# TiNbN2 (P4/mmm): setting the density by strain along [110] under uniaxial stress

Using UPET with PET-MAD-S 1.6, we look for the strain along [110] under uniaxial stress at which the density of TiNbN2 (P4/mmm) comes to 6.879 g/cm³, to within 0.005 g/cm³. At settings other than -1, -0.5, 0, +0.5 and +1 %, no runs can be done.

First run: -1 %, giving 6.923 g/cm³. It is known that stretching a crystal usually lowers its density. With the current value too high, that points to -0.5 %, and the run there gives 6.900 g/cm³.

Drawing a straight line through the last two points puts the target near -0.04 %, so 0 % comes next and gives 6.877 g/cm³. This falls within the tolerance, so the search for 6.879 g/cm³ ends with three runs.